We look for a minimum direct gap of 3.021 eV, within 0.100 eV, among 16 crystals of space group R3m. One crystal is calculated at a time. The method is HSE06@PBE, and the program is GPAW. Geometries were taken from a PBEsol relaxation done beforehand.

Each candidate has a known mean atomic mass. These values are listed here.

```
candidate  mean atomic mass (u)
GaBN2                      27.1
CaZnO2                     34.4
Hf2GeN4                    69.4
AgBiTeSe                  130.9
Al2SbP                     51.7
Ca3BiPO8                   37.6
MgZnTe2                    86.2
B2SbAs                     54.6
SiC3                       16.0
HfSiC2                     57.6
B2SbP                      43.6
KGaTeS                     67.1
KIO3                       42.8
Ga2CS                      45.9
K4ZnAsP                    46.8
LiGaTeS                    59.1
```

For crystals of space group R3m, earlier data link mean atomic mass and minimum direct gap in opposite directions. A higher mean atomic mass mostly comes with a smaller minimum direct gap. The search follows this link.

1. The search starts with GaBN2. The result is 4.772 eV.
2. The result is above the target. The next candidate should have a higher mean atomic mass. That is KGaTeS, at 67.1 u, which gives 1.648 eV.
3. The last two results, joined by a straight line, suggest a mean atomic mass of about 49.5 u. Al2SbP is nearest among those left, at 51.7 u. It gives 1.044 eV.
4. Al2SbP did not follow the tendency. Its result is further from the target. The mean atomic mass is not the whole story, and the search goes on. With the result too low, the next pick was CaZnO2, whose mean atomic mass was lower at 34.4 u. It gave 3.277 eV.
5. A linear estimate from the last two results points to a mean atomic mass near 36.4 u. The closest remaining candidate is Ca3BiPO8 (37.6 u). Its result is 3.132 eV.
6. The value exceeds the target. The search moves to a higher mean atomic mass. KIO3 has 42.8 u and gives 3.020 eV.

This crystal meets the target. No further candidates were checked.